At what biaxial strain in the (010) plane does InPd2Sb (Pmma) reach a density of 8.848 g/cm³, within 0.010 g/cm³? I addressed this with a series of PBE calculations in VASP. Calculations can be carried out only at the following settings: -2, -1, 0, +1 and +2 %.

My first run used −1 % and gave a value of 9.024 g/cm³. It is known that stretching a crystal usually lowers its density. As my value so far was too high, I moved to 0 %, where the calculation gave 8.956 g/cm³. A straight line through the last two runs reaches the target at about +1.6 %. The nearest available setting is +2 %, which gave 8.851 g/cm³. The result agrees with the target within the tolerance, and the search was complete after three runs.

The complete sequence of runs described above is listed in the following table.

```
strain (%)  density (g/cm³)
−1                    9.024
0                     8.956
2                     8.851
```